**Setting the transverse speed of sound of ZnO (wurtzite) by adjusting the pressure**

The task is to find the pressure at which ZnO (wurtzite) has a transverse speed of sound of 2.581 km/s, to within 0.010 km/s. The transverse speed of sound is calculated with PBEsol in Quantum ESPRESSO. Only the settings 0, 2, 4, 6 and 8 GPa are available for the runs, so the answer has to be one of these.

Starting at 0 GPa, we obtain 2.624 km/s. Next comes 4 GPa, which gives 2.475 km/s. It is chosen because the first run, made at the extreme setting, gave a value that was too high, so only settings on the opposite side are left to try. A linear estimate based on the last two runs gives about 1.2 GPa. Running at the nearest setting, 2 GPa, yields 2.552 km/s. Since 0 GPa and 2 GPa are neighbouring settings whose results enclose the target of 2.581 km/s, and neither result falls within the tolerance, no available setting meets the target. We report 2 GPa, which comes closest with 2.552 km/s. A straight line between the two results puts the target at about 1.2 GPa.